## The volume per atom of crystals of space group R3 and the closest match to a target

A volume per atom of 20.864 Å³, within 0.200 Å³, is the target for a search among 11 crystals of space group R3. The calculations use PET-OMat-S in UPET 0.3.1, one candidate after another.

For each candidate, the mean atomic mass is already available:

```
candidate,mean atomic mass (u)
LaRuBi2O6,75
Ni3PtGe4,83
Ti2CoNiO6,31
MnBe3CdAu3,98
Cd2WGeO6,58
Co3PtSi4,61
Ti2ZnNiO6,32
InAu4Sb,171
Ni3RuSn4,94
Ti2AlGaO6,29
Mn3SO6,29
```

Earlier results for crystals of space group R3 show that those with a higher mean atomic mass mostly have a larger volume per atom. This guides the choice among the candidates.

1. Starting with Cd2WGeO6, the result is 14.174 Å³.
2. Too low, so the search moves to a higher mean atomic mass. The choice is InAu4Sb, with 171 u, which gives 20.807 Å³.

The result lies within the tolerance, so this crystal is the one sought. The search took two runs.